Finding the biaxial strain in the (0001) plane that gives V3Sb2 (R-3m) a chosen in-plane stress

The question here is at which biaxial strain in the (0001) plane the in-plane stress of V3Sb2 (R-3m) reaches 4.32 GPa, within 0.50 GPa. I answered it with PBE calculations in VASP 6.6.1. The set of possible settings is -2, -1, +1 and +2 %, and no others can be run.

The first calculation is at -2 %. The result is -6.22 GPa. So far the result is too low. Since more stretching needs more tensile stress, the next setting should be +1 %. The run with +1 % gives 2.46 GPa. Following a straight line through the last two points, the target lies near +1.6 %. The next run is therefore at +2 %. It gives 4.58 GPa. This value is close enough to 4.32 GPa. No further runs are needed.